I searched for the pressure that gave Li2S (antifluorite) a band gap of 3.105 eV within 0.010 eV, calculating each setting with PBEsol in GPAW. The calculations could only be run at 0, 3, 6 and 12 GPa.

Starting at 0 GPa, I got 3.205 eV. The result from the first run, made at an end setting, was too high. Because no setting existed past that end, the search could only continue in one direction, and 3 GPa gave 3.152 eV. A linear estimate from the previous two points gave about 5.7 GPa. I ran the nearest available setting, 6 GPa, which gave 3.100 eV. That matched the target of 3.105 eV within the tolerance, so I stopped.